# A search among crystals that contain tin for a given transverse speed of sound

The target is a transverse speed of sound of 2.693 km/s, within 0.050 km/s. There are 8 crystals that contain tin to choose from. Each is calculated in turn with PET-OMat-S in UPET 0.3.1.

For each candidate, the known mean atomic mass is shown in the table.

```
candidate  structure  mean atomic mass (u)
Si2Ge3Sn       I-4m2                  65.5
Ge2Sn3        P4/mbm                 100.3
Ge2Sn5C3        Imm2                  77.5
Cu2PdSn       Pmn2_1                  88.1
Ni6MoSn         Pmm2                  70.9
Sc6InSnC2      Fm-3m                  52.7
SnPb3C2       C222_1                 127.4
Ba2SnPbS4       P2_1                  91.1
```

We choose candidates using a trend in earlier results for crystals that contain tin. In these, the transverse speed of sound is mostly lower when the mean atomic mass is higher. First, Cu2PdSn is calculated. The result is 1.974 km/s. Too low. A crystal with a lower mean atomic mass is next. Ni6MoSn has 70.9 u and gives 2.697 km/s. This matches the target of 2.693 km/s. The search stops with this crystal.